### Looking through bismuth-doped crystals for the right change in volume per atom

Which of the 10 bismuth-doped crystals has a change in volume per atom of 5.81 %, give or take 0.20 %? I checked one candidate at a time with PBEsol calculations in VASP 6.6.1.

Earlier calculations already give the distance to the site's neighbours of every candidate, listed below.

| candidate | crystal structure | defect | mean distance to neighbours (Å) |
|---|---|---|---|
| SiSn3O8 | R-3 | Bi-doped, cell of 24 atoms | 2.2402 |
| SnPb3Te3Se | P4/mmm | Bi-doped, cell of 32 atoms | 3.1851 |
| Si3Sn3N8 | P-6 | Bi-doped, cell of 28 atoms | 2.1636 |
| HgTe | P3_121 | Bi-doped, cell of 24 atoms | 2.9159 |
| TaNb2C3 | P2/m | Bi-doped, cell of 24 atoms | 2.3489 |
| Nb2CN | P-3m1 | Bi-doped, +2% biaxial strain in the (0001) plane, cell of 36 atoms | 2.4164 |
| Ag3Au3Sn2 | P-6m2 | Bi-doped, cell of 24 atoms | 3.0396 |
| PbSe | rock salt | Bi-doped, cell of 32 atoms | 2.9909 |
| AlB2Sb2As | P3m1 | Bi-doped, cell of 24 atoms | 2.3697 |
| BaSrZrTiO6 | F-43m | Bi-doped, cell of 40 atoms | 2.1709 |

The guide here was a trend from earlier results for bismuth-doped crystals, in which a larger distance to the site's neighbours mostly comes with a smaller change in volume per atom.

First up was Bi-doped BaSrZrTiO6, with a result of 3.08 %. The value was below the target. Going to a smaller distance to the site's neighbours meant Bi-doped Si3Sn3N8, at 2.1636 Å, which gave 5.70 %. That puts it within the tolerance, so I stopped the search with this crystal.